A survey of crystals of three elements for a prescribed effective electron mass

Among 13 crystals of three elements, a crystal is sought with an effective electron mass of 1.676 mₑ, within a tolerance of 0.020 mₑ. The effective electron mass of each candidate is calculated in turn with PBEsol+D3, using SIESTA 5.4.2. Previous calculations supply the following values of the band gap for the candidates.

```
candidate         structure  band gap (eV)
MgB2Cl8               P-3m1            3.3
CdSnO3                  R-3            0.9
CdSnO3                  R3c            0.5
Zn5Te4Se                I-4            1.4
AlBiO3     cubic perovskite            1.5
Mg5Se2S3                R3m            2.7
Zn3Te2Se               P3m1            0.7
ZnPbI4                 P3m1            1.4
MgPb3I8                P2/m            2.4
Ga5Sb4P                 I-4            0.3
GaAlP2                 P3m1            1.4
MgGeN2                 R-3m            2.2
Si2GeO6                C222            4.5
```

In earlier results for crystals of three elements, the band gap and the effective electron mass mostly rise together, those with a larger band gap having a larger effective electron mass. This serves as a guide to the choice. The first candidate is GaAlP2, for which the effective electron mass comes out as 0.274 mₑ. Being too low, this value points to a crystal with a larger band gap. Si2GeO6, with 4.5 eV, is calculated next and gives 1.681 mₑ. This crystal is therefore the one sought, and the search ends.